**Crystals of space group P4/mmm that contain oxygen: crystal with a given volume per atom**

We seek, among 10 crystals of space group P4/mmm that contain oxygen, one whose volume per atom is 13.2 Å³ within 0.2 Å³, calculating the volume per atom of one candidate at a time with r2SCAN in VASP.

Each candidate, with its mean atomic mass, which is already known:

| candidate | mean atomic mass (u) |
|---|---|
| Ba2TiPbO6 | 62.57 |
| Sr2FeBiO6 | 53.61 |
| MgCdO2 | 42.18 |
| Ge2SnO3 | 51.99 |
| La2TiPbO6 | 62.89 |
| BaSr2Ge3O9 | 44.96 |
| LuAl2InO6 | 43.97 |
| ScAl2BiO6 | 40.39 |
| Ba3HfPb2O9 | 76.59 |
| TaPb2SbO6 | 81.31 |

Earlier results for crystals of space group P4/mmm that contain oxygen show that those with a higher mean atomic mass mostly have a larger volume per atom. This guides the choice among the candidates.

The first candidate is Ba3HfPb2O9. Its volume per atom: 15.3 Å³.

Too high. Next candidate, lower in mean atomic mass: Ba2TiPbO6 (62.57 u), with 14.2 Å³.

Linear estimate from the last two results: mean atomic mass about 49.82 u. Closest remaining candidate: Ge2SnO3, at 51.99 u. Result: 13.6 Å³.

Estimate (straight line, last two results): mean atomic mass of 44.94 u. Remaining candidate closest to it: BaSr2Ge3O9, 44.96 u. Result: 11.4 Å³.

After four runs, the search ends without a match. The results and the search rule place the required mean atomic mass between 44.96 u and 51.99 u, and none of the untried candidates falls in that range. The nearest value obtained is Ge2SnO3's, 13.6 Å³.